Identification of a crystal of prescribed volume per atom among crystals of space group Pm that contain carbon

Among 12 crystals of space group Pm that contain carbon, the one with a volume per atom of 14.00 Å³, within 0.50 Å³, was sought. The volume per atom was calculated for one candidate at a time with LDA in CP2K. Known values of mean atomic mass for the candidates are given in the table.

| candidate | mean atomic mass (u) |
|---|---|
| Si3SnPbC3 | 55.77 |
| Si5Ge8Sn6C | 72.29 |
| Si3Ge2SnC2 | 46.53 |
| Zr2CN | 52.12 |
| Si6GeSn2PbC6 | 47.36 |
| Si3C3N8 | 16.60 |
| ZnHgSi2B4C2 | 38.94 |
| Si7SnC8 | 25.71 |
| Ge12SnC3 | 64.14 |
| Si5Ge3C4 | 33.86 |
| GeSn6C | 99.61 |
| SiGe8Sn6C5 | 69.07 |

Among crystals of space group Pm that contain carbon, a higher mean atomic mass has been found in earlier results to go mostly with a larger volume per atom, and the choice of candidates was guided accordingly.

The search was begun with SiGe8Sn6C5, for which 19.04 Å³ was obtained.

Too high a result led to the choice of a crystal with a lower mean atomic mass, namely Si6GeSn2PbC6 (47.36 u), which yielded 14.27 Å³.

With this, the sought crystal was found after two runs in total.